The task is to find, among 13 crystals of space group Amm2 that contain oxygen, a crystal whose density lies within 0.100 g/cm³ of 7.190 g/cm³. Candidates are calculated one after the other with PBE+D3(BJ) in VASP.

The mean atomic mass of each candidate is already known and is listed below.

```json
[
  {"candidate": "AgAu3O8", "mean atomic mass (u)": 68.90},
  {"candidate": "MgPbO2", "mean atomic mass (u)": 65.88},
  {"candidate": "Bi4BrCl3O4", "mean atomic mass (u)": 90.51},
  {"candidate": "ZrHfSi2O8", "mean atomic mass (u)": 37.82},
  {"candidate": "CdNiO4", "mean atomic mass (u)": 39.18},
  {"candidate": "CdSn3O4", "mean atomic mass (u)": 66.57},
  {"candidate": "MgSn3O4", "mean atomic mass (u)": 55.55},
  {"candidate": "ZrGePb2O6", "mean atomic mass (u)": 67.42},
  {"candidate": "Cu3AuO8", "mean atomic mass (u)": 42.97},
  {"candidate": "ZnSn3O4", "mean atomic mass (u)": 60.69},
  {"candidate": "Sn3PbO4", "mean atomic mass (u)": 78.42},
  {"candidate": "Li3AgO8", "mean atomic mass (u)": 21.39},
  {"candidate": "Cu3AgO8", "mean atomic mass (u)": 35.54}
]
```

Earlier results for crystals of space group Amm2 that contain oxygen show that those with a higher mean atomic mass mostly have a higher density. This guides the choice of the next candidate. The search starts with CdNiO4, which gives a density of 6.028 g/cm³. With the value too low, a candidate with a higher mean atomic mass follows. MgSn3O4, whose mean atomic mass is 55.55 u, gives 5.328 g/cm³. The rule of thumb does not hold for MgSn3O4, whose result moved away from the target. Other factors besides the mean atomic mass play a part, and the search goes on. With the value too low, a candidate with a higher mean atomic mass follows. Sn3PbO4, whose mean atomic mass is 78.42 u, gives 7.188 g/cm³. The crystal therefore meets the condition, and no further candidates need to be checked.